This entry determines, by PBEsol calculations in SIESTA, the biaxial strain in the (010) plane at which ZrTiH2 (Pmmm) attains a mean nearest-neighbour distance of 1.917 Å within 0.002 Å. Calculations can be done at -2, -1, 0, +1 and +2 % and at no other settings.

I start at 0 % and obtain 1.907 Å.

The value so far is too low. Since stretching a crystal usually moves its atoms apart, I move to +1 %, which gives 1.917 Å. This result lies close enough to 1.917 Å, and the search ends after two runs.